We search 13 crystals that contain tellurium for a maximum zone-centre phonon frequency without LO shift of 368.9 cm⁻¹, within 9.0 cm⁻¹, and calculate the maximum zone-centre phonon frequency without LO shift for one candidate at a time with MACE-MPA-0 in MACE 0.3.16. The table below lists the volume per atom for each candidate, taken from earlier calculations.

```
candidate    structure  volume per atom (Å³)
CdSiTeC           P3m1                22.341
GaAuTe2           C2/m                25.108
SrZrTeO2        P4/mmm                21.499
AlGaPbTe4         I222                33.019
Hf2Ge2TeO         P4mm                18.322
Pt4TeS7            R3m                21.754
Ge7TeSe6          C2/m                23.261
LaGdTeO2          P3m1                21.280
CuGe4Te2Se3       I4mm                23.827
LiLu4AlTe8       F-43m                33.136
Mn3CdTe4         P-3m1                25.825
GeTeS4            Cmmm                23.050
HgSnPb4Te6       P-3m1                33.870
```

Among crystals that contain tellurium, a larger volume per atom mostly goes with a lower maximum zone-centre phonon frequency without LO shift, according to earlier results. This guides which candidate I pick next. The first candidate is CuGe4Te2Se3, and its maximum zone-centre phonon frequency without LO shift is 200.4 cm⁻¹. To raise the result, we look for a crystal with a smaller volume per atom. LaGdTeO2, at 21.280 Å³, gives 371.9 cm⁻¹. The search stops here, after two runs, because this crystal meets the target closely enough.